Calculations with PBEsol in VASP are used to find the pressure at which the minimum optical phonon frequency of LiNbS2 (P6_3/mmc) comes to 75 cm⁻¹, allowing a deviation of 1 cm⁻¹. The available settings are restricted to 0, 3, 6 and 12 GPa, and no intermediate values can be computed.

The first run, at 0 GPa, gives 61 cm⁻¹.

The next run uses 6 GPa and gives 74 cm⁻¹. It was chosen because the first run, at a setting at one end of the range, had given a value that was too low, which left only settings on one side.

The result is thus close enough to the target, and the search is complete after two runs.